Determination of the thickness of a film with (110) faces at which ZnCN2 (I-42d) attains a specified mean nearest-neighbour distance

This record addresses the following question: at which thickness of a film with (110) faces does the mean nearest-neighbour distance of ZnCN2 (I-42d) reach 1.392 Å, within 0.001 Å? The answer is determined by calculations with r2SCAN+D3(BJ) in the unnamed code. Calculations are available only at the following settings: 6.2, 9.3, 12.4 and 15.5 Å.

The search begins at 12.4 Å, where the result is 1.396 Å. The result lies above the target. To establish the direction, a second calculation is performed at 6.2 Å, which yields 1.388 Å. With the target enclosed by the runs at 6.2 Å and 12.4 Å, the next calculation is at 9.3 Å, which gives 1.392 Å. The search therefore ends, having required three runs in total.